Using LDA (VWN) in FLEUR MaX-R8.1, we calculate the density of states near the Fermi level of 10 crystals that contain nitrogen one by one until we find a value within 0.01 states/eV per atom of 0.22 states/eV per atom. The structures used here were first relaxed with rev-vdW-DF2. The tabulated values were then calculated on those fixed structures.

For each candidate the mean atomic mass is known in advance. The values are as follows.

\begin{tabular}{lr}
\hline
candidate & mean atomic mass (u) \\
\hline
ZnSiN2 (P-6m2) & 30 \\
B2SbN (P-3m1) & 39 \\
SiPbN2 (P-6m2) & 66 \\
BN (WC type) & 12 \\
Al2PN (P-3m1) & 25 \\
ZnGeN2 (P-6m2) & 42 \\
Ga2PN (P-3m1) & 46 \\
BaSiN2 (P-6m2) & 48 \\
In2PN (P-3m1) & 69 \\
B2PN (P-3m1) & 17 \\
\hline
\end{tabular}

Earlier results for crystals that contain nitrogen show that those with a higher mean atomic mass mostly have a higher density of states near the Fermi level. We use this to guide the choice of the next candidate.

Starting with Ga2PN, we obtain 0.34 states/eV per atom. To bring the value down toward the target, we try a lower mean atomic mass. Al2PN, at 25 u, gives 0.30 states/eV per atom. That is above the target, so the next candidate should have a lower mean atomic mass: BN, whose mean atomic mass is 12 u. It gives 0.22 states/eV per atom. The calculation for BN gives 0.22 states/eV per atom, which meets the target. We stop here after three runs.